# Locating the biaxial strain in the (0001) plane at which ZrTiN2 (R-3m) attains a given volume per atom

At which biaxial strain in the (0001) plane does the volume per atom of ZrTiN2 (R-3m) come to 11.06 Å³, within 0.01 Å³? This was determined from CHGNet 0.3.0 calculations performed in the chgnet package. Runs are available at -1, 0, +1 and +2 % and at no other settings.

We began at 0 %, which yielded 10.90 Å³. It is known that stretching a crystal usually gives it more volume. With the current value too low, the search moved to +1 %, where the result was 10.98 Å³. The last two results, joined by a straight line, point to about +2.0 %. A calculation at the nearest available setting, +2 %, gave 11.05 Å³. The result is within the tolerance, and no further runs were needed. In total the search took three runs.